The task is to find the strain along [010] under uniaxial stress at which SiSn (Pmma) has a volume per atom of 25.885 Å³, to within 0.020 Å³. The calculations use LDA in VASP. The calculations can be set up for the following settings and no others: -3, -2, -1 and 0 %.

The search begins at 0 %, with a result of 26.160 Å³. It is known that stretching a crystal usually gives it more volume. The value so far is too high, so the next run uses -2 %, with a result of 25.893 Å³. This meets the target of 25.885 Å³ within the tolerance, and the search stops.